Tuning the volume per atom of Mg2AsP7 (P1) through the strain along [001] under uniaxial stress

The aim of this part of the work was to locate the strain along [001] under uniaxial stress for which the volume per atom of Mg2AsP7 (P1) equals 20.00 Å³ within a tolerance of 0.01 Å³. The calculations were carried out with r2SCAN in VASP 6.6.1. Since runs are possible only at -3, -2, -1 and 0 %, the answer is restricted to these values.

The first calculation, at 0 %, gives 20.09 Å³.

It is known that stretching a crystal usually gives it more volume. As the current result was too high, this pointed to -2 % as the next setting, and the run there gave 19.90 Å³.

From a linear estimate through the previous two runs, the target should lie at about -0.9 %. The closest setting that can be used is -1 %, and it gives 20.00 Å³.

This value lies within the tolerance, so the search was complete after three runs.